A target lattice parameter c of 3.82 Å, with a tolerance of 0.01 Å, is set for CrTeO6 (P4mm). The required pressure is located by calculations with PET-MAD-S 1.6 in UPET. Runs are restricted to 0, 5, 10 and 20 GPa.

The search is started at 0 GPa, where 3.87 Å is obtained. The value obtained so far is too high. Since pressure usually shortens the lattice parameters, 10 GPa was run next, and 3.78 Å was obtained. A linear estimate from the last two runs places the target at about 5.6 GPa. The run is made at 5 GPa, the nearest available setting, and gives 3.82 Å. The target of 3.82 Å is thereby met within the tolerance. No further runs are needed.